For MoP2 (Cmc2_1), we search for the share of Mo replaced by Ag that yields a lattice parameter b of 11.1439 Å within 0.0100 Å, running PBEsol calculations in the unnamed plane-wave code. Runs are available at 0, 8.33, 12.5 and 25 % and at no other settings.

The first run, at 25 %, gives 11.3429 Å. With the first run at the edge of the range and its value too high, every remaining candidate lies on one side. The search turns to 12.5 % and obtains 11.2226 Å. A linear estimate places the target at about 4.3 %. Taking the nearest available setting, 8.33 %, we obtain 11.2111 Å. The direction is right, but the step falls short. At 0 %, further along, we obtain 11.1394 Å. This is within the tolerance of the target value, so the search ends. The runs, interpolated, give exactly 11.1439 Å at about 0.52 %.